At what strain along [110] under uniaxial stress does the density of SrTiO3 (cubic perovskite) reach 5.11 g/cm³, within 0.01 g/cm³? Calculations with PET-MAD-S 1.6 in UPET 0.3.1 answer this. Calculations can be done for -2, -1, 0, +1 and +2 % and for no other setting.

We start at +2 % and get 5.06 g/cm³. So far the result is too low. We know that stretching a crystal usually lowers its density. That points to +1 %, which gives 5.09 g/cm³.

A straight line through the last two runs reaches the target near +0.3 %. The nearest available setting is 0 %, which gives 5.11 g/cm³. The target is 5.11 g/cm³, and this result lies within the tolerance. We stop here.